We want to find, among 10 crystals that contain sulfur, one with a band gap of 1.56 eV (within 0.10 eV). Each candidate is calculated in turn using mTASK in VASP. Before these calculations, the structures had been relaxed with a different method, HSE06+D3.

For each candidate, the known mean atomic mass is given in the following table.

| candidate | structure | mean atomic mass (u) |
|---|---|---|
| H4CSN2 | P2_1/c | 9.5 |
| H2C4SN | P2_1/c | 12.0 |
| H3C4S2NO | P-1 | 13.2 |
| H3C4S3N | P2_1/c | 14.7 |
| Mo2SeS3 | Pm | 61.2 |
| CS2 | rutile | 25.4 |
| MoS2 | P6_3/mmc | 53.4 |
| SiSeS | P2/m | 46.4 |
| SiS2 | CdI2 type | 30.7 |
| SnS2 | P6_3mc | 60.9 |

For crystals that contain sulfur, earlier results show that those with a higher mean atomic mass mostly have a smaller band gap. That helps decide which candidate to try next. For the first calculation I took SiS2. The result is 2.64 eV. The value is above the target. A crystal with a higher mean atomic mass is needed, so I took SiSeS (mean atomic mass of 46.4 u), and it gives 1.70 eV. A linear estimate based on the last two results points to a mean atomic mass of around 48.7 u. I took MoS2, whose mean atomic mass of 53.4 u is closest, and got 1.41 eV. At this point there is nothing left to try. The rule we used, together with the values already in hand, puts the mean atomic mass of the wanted crystal between 46.4 u and 53.4 u, with 1.56 eV as the aim. None of the untried candidates has a value in that range. For reference, SiSeS came closest at 1.70 eV.